Finding the biaxial strain in its plane that gives ZrNCl (single layer) a chosen minimum direct gap

Using GPAW with HSE06@PBE, we search for the biaxial strain in its plane at which the minimum direct gap of ZrNCl (single layer) equals 3.397 eV to within 0.020 eV. All structures had first been relaxed with PBEsol, and the calculations were then done on those structures. For this question, results are available only for -2.4, -1.2, 0, +1.2 and +2.4 %.

We start with 0 % and obtain 3.145 eV. We are too low so far, but one point alone does not show the direction. A run at −1.2 % gives 3.270 eV. If we draw a straight line through the last two results, it meets the target near −2.4 %. We therefore run at −2.4 %, the closest available setting, and obtain 3.403 eV. Since this falls within the tolerance, the search ends after three runs.